Locating a chosen mean nearest-neighbour distance within crystals of space group P-6m2 that contain nitrogen

The aim of this search is a mean nearest-neighbour distance of 1.9108 Å within 0.0200 Å among 12 crystals of space group P-6m2 that contain nitrogen. The mean nearest-neighbour distance of each candidate was calculated individually with PBE in VASP.

For all candidates, the mean atomic mass is known beforehand. The values are listed below.

| candidate | mean atomic mass (u) |
|---|---|
| InB3N4 | 25.41 |
| ZrTa2N3 | 82.52 |
| Ba6GeTeN2 | 105.22 |
| W2Mo3N5 | 72.56 |
| ZrIn2S2N2 | 59.00 |
| ScV2BrN2 | 42.46 |
| Zr2HfTiN4 | 58.10 |
| CrFeCN | 33.46 |
| Hf2NCl | 101.61 |
| Sc2TaSbN4 | 56.08 |
| NbVN2 | 42.97 |
| ZnSiN2 | 30.37 |

To choose among the candidates, I relied on earlier results for crystals of space group P-6m2 that contain nitrogen: in these, the mean nearest-neighbour distance is mostly larger where the mean atomic mass is higher.

The first candidate is InB3N4, whose mean nearest-neighbour distance comes out as 1.6238 Å. Because this is too low, I picked NbVN2 next, with a higher mean atomic mass (42.97 u). The calculation yields 2.1197 Å. The last two results, joined by a straight line, point to a mean atomic mass of about 35.57 u. Among those left, CrFeCN is closest, at 33.46 u. It yields 1.9224 Å. With this result, the crystal meets the target value 1.9108 Å, and no further candidates were needed.